# Target density of Co3PtRh (R3m): determination of the biaxial strain in the (0001) plane

Target: a density of 12.58 g/cm³ for Co3PtRh (R3m), within 0.02 g/cm³, set by biaxial strain in the (0001) plane. Runs use PBEsol in VASP. Settings other than -0.8, 0, +0.8 and +1.6 % are not available.

The search begins at 0 %, giving 12.86 g/cm³. So far the value is too high, and stretching a crystal usually lowers its density. This points to +0.8 %, which gives 12.72 g/cm³.

A linear estimate from the last two runs puts the target near +1.60 %. The closest setting available is +1.6 %, which gives 12.58 g/cm³. The target 12.58 g/cm³ is met within the tolerance, which ends the search after three runs.